This search determined the biaxial strain in the (0001) plane at which the mean nearest-neighbour distance of W3MoS8 (P-6m2) equalled 2.434 Å within 0.002 Å, using GFN1-xTB in tblite. Only the settings 0, +1.5, +3 and +4.5 % were open to calculation.

Starting at 0 %, the calculation returned 2.424 Å. It was known that stretching a crystal usually moves its atoms apart. As the value was too low, +1.5 % was chosen next, and it gave 2.434 Å. This was within the tolerance, and the search ended.